# Finding the biaxial strain in the (001) plane that gives CaTiO3 (I4/mcm) a chosen mean nearest-neighbour distance

For CaTiO3 (I4/mcm), which biaxial strain in the (001) plane gives a mean nearest-neighbour distance of 2.0455 Å, to within 0.0008 Å? Calculations with rigid-ion Morse, run in LAMMPS, will tell us. The set of available settings is limited to -2.4, -1.2, 0, +1.2 and +2.4 %.

The first calculation is made at +1.2 % and gives 2.0478 Å.

At this stage the value is too high. We know that stretching a crystal usually moves its atoms apart, so we move to 0 % and obtain 2.0459 Å.

This is within the tolerance, so the search stops here.